Among 11 silicon-doped crystals, one with a substitution energy of -0.96 eV within 0.20 eV is sought. The calculations use PBEsol in the unnamed plane-wave code, one candidate at a time.

Each candidate's change in volume per atom, taken from earlier calculations, appears in the following table.

```
candidate   crystal structure                      defect  change in volume (%)
HfSn3O8                  C222  Si-doped, cell of 48 atoms                  -2.5
YScInN3                  I4mm  Si-doped, cell of 30 atoms                   6.2
AlAs                NiAs type  Si-doped, cell of 72 atoms                   0.1
GaIn3BiAs3               Amm2  Si-doped, cell of 32 atoms                  -0.8
Al2GaInN4                  Cm  Si-doped, cell of 32 atoms                   0.2
AlFeCo2               Heusler  Si-doped, cell of 32 atoms                  -0.5
ZnCu2GeS4               I-42m  Si-doped, cell of 40 atoms                  -0.7
MgSnO3                    R-3  Si-doped, cell of 40 atoms                  -2.6
NbInO4                   P2/c  Si-doped, cell of 24 atoms                  -5.7
AlAuAsBr                   Cc  Si-doped, cell of 32 atoms                   0.1
Sc3Ga2InN6                 Cm  Si-doped, cell of 48 atoms                  -1.6
```

Among silicon-doped crystals, a larger change in volume per atom has mostly gone with a higher substitution energy in earlier results, and the choice here follows this.

The first candidate is Si-doped AlFeCo2, with a substitution energy of -0.42 eV. Since the result is too high, Si-doped Sc3Ga2InN6 is chosen next for its smaller change in volume per atom of -1.6 %, and it gives -1.06 eV. Being within the tolerance, this crystal concludes the search.